The target is a maximum zone-centre phonon frequency without LO shift of 264.20 cm⁻¹, with a tolerance of 8.00 cm⁻¹. There are 8 crystals of space group P-3m1 that contain sulfur to choose from. We calculate them one at a time, with SevenNet-l3i5 in SevenNet. For each candidate, the bulk modulus has been calculated before. These values are collected below.

```
candidate  bulk modulus (GPa)
AlInCu2S4                66.0
Al3Te2S                  55.6
ScGa2InS6                74.4
In3Te2S                  43.4
Ga3Te2S                  45.2
ScTaS2                  127.0
Eu3Te2S                  30.2
Fe3Se2S                  81.8
```

Earlier results for crystals of space group P-3m1 that contain sulfur show a trend. Those with a higher bulk modulus mostly have a higher maximum zone-centre phonon frequency without LO shift. We use this to guide our choice. The search starts at Ga3Te2S. There the maximum zone-centre phonon frequency without LO shift is 137.96 cm⁻¹. The value lies below the target. The next candidate should have a higher bulk modulus. Fe3Se2S has 81.8 GPa, and it gives 260.48 cm⁻¹. So this crystal matches the target of 264.20 cm⁻¹. We can stop the search now.